The task is to find the biaxial strain in the (0001) plane at which TiPt6Si2 (P-6) has a mean nearest-neighbour distance of 2.491 Å, within 0.004 Å. I use PBE in CP2K for the calculations. I can only run the calculations at -3, -2, -1 and 0 %, so the answer must be picked from these settings.

I begin with 0 %, which yields 2.517 Å. With the value too high, I look at what we know: stretching a crystal usually moves its atoms apart. This points me to −1 %, and that run gives 2.501 Å.

Drawing a straight line through the last two results, I expect the target near −1.6 %. I run the closest available setting, −2 %, and get 2.483 Å. Neither −2 % nor −1 % gives a result within the tolerance, although they are neighbours and 2.491 Å lies between their results. There is no setting in between to try. The closest is −2 %, at 2.483 Å, and a straight line between the two results suggests about −1.6 %.